# Searching crystals of four elements for a chosen band gap

We search 11 crystals of four elements for a band gap of 3.140 eV, within 0.200 eV. Candidates are calculated one by one with WC in SIESTA 5.4.2. The structures were relaxed beforehand with HSE06.

We already have the mean atomic mass for all candidates. The table lists it.

```
candidate          mean atomic mass (u)
Zn2Hg2SeS3 (R3m)                   88.4
ScZrTaO6 (P4_2nm)                  45.9
AlGaTeS2 (Imm2)                    57.7
Cu2ZnSnS4 (I-4)                    54.9
CdCu2GeS4 (P1)                     55.0
BaTiAl2O6 (R32)                    33.5
SrZrAl2O6 (R32)                    32.9
Sc4ZnAs4S (R3m)                    57.7
LaYSi2O7 (C2/m)                    36.0
LaYSi2O7 (C2)                      36.0
AlGaTeS2 (P4_3)                    57.7
```

In crystals of four elements, a higher mean atomic mass tends to come with a smaller band gap. Earlier results show this, and it steers the next pick.

Starting with AlGaTeS2 (Imm2), we obtain 1.926 eV.

That is too low. So we take a crystal with a lower mean atomic mass: ScZrTaO6, at 45.9 u. It gives 3.193 eV.

This is the crystal we looked for.